A search among crystals of space group Cm for a chosen band gap

Goal: a band gap of 0.69 eV, to within 0.06 eV. The candidates are 10 crystals of space group Cm. r2SCAN calculations in VASP are run for one at a time. Each crystal structure was first relaxed with rev-vdW-DF2, then used in these calculations. Each candidate comes with a known mean atomic mass:

| candidate | mean atomic mass (u) |
|---|---|
| Mg2GeSnO4 | 38 |
| Re4Te7S | 139 |
| GaAsTeSe2 | 86 |
| Sn8Se7S | 96 |
| ZnSnO2 | 54 |
| Mg2CdGeSe4 | 69 |
| GaSbTeSe2 | 95 |
| Sn8Se3S5 | 84 |
| GaBiTeSe2 | 113 |
| Ge7SnSe8 | 79 |

The choice is guided by earlier results. In crystals of space group Cm, a higher mean atomic mass mostly comes with a smaller band gap.

The first candidate is Sn8Se3S5. Its band gap comes out at 0.86 eV. Above target, so the search turns to a higher mean atomic mass. GaSbTeSe2 has 95 u and gives 0.00 eV. Next comes a linear estimate: a mean atomic mass of about 86 u. That points to GaAsTeSe2, whose mean atomic mass is 86 u. It gives 0.00 eV. After three runs, no match has turned up. The guiding rule, together with these results, places the wanted mean atomic mass between 84 u and 86 u. No candidate left to try lies inside that window. Of all the crystals computed, Sn8Se3S5 came nearest, with 0.86 eV.